Which of the crystals of space group R-3m has the wanted maximum instantaneous d-shell moment

Which of 12 crystals of space group R-3m has a maximum instantaneous d-shell moment of 4.01 μB, within 0.05 μB? The maximum instantaneous d-shell moment is calculated for one candidate at a time with PBEsol+DMFT in w2dynamics. The geometries used here come from an earlier relaxation with r2SCAN. DMFT describes the paramagnet at 600 K.

Below is the maximum lasting d-shell moment for every candidate. These values were calculated earlier.

| candidate | max. lasting moment of a d shell (μB) |
|---|---|
| ZrNbC2 | 0.05 |
| CoNi2RuSi8 | 0.03 |
| AlCuO2 | 0.01 |
| MnPtO2 | 3.89 |
| TiNiSi4 | 0.14 |
| Pd | 0.14 |
| Ti2GaC | 0.00 |
| VGaSe2 | 0.54 |
| V3Mo2 | 0.17 |
| BaNi4O8 | 1.73 |
| V2GaC | 0.16 |
| CrB3 | 0.09 |

Earlier results for crystals of space group R-3m show that a larger maximum lasting d-shell moment mostly goes with a larger maximum instantaneous d-shell moment. This guides the choice of candidates. The search starts with TiNiSi4. The result is 1.65 μB. Too low. MnPtO2 is chosen next for its larger maximum lasting d-shell moment of 3.89 μB. The result is 3.99 μB. The search ends with this crystal, after two runs. Its result is within the tolerance.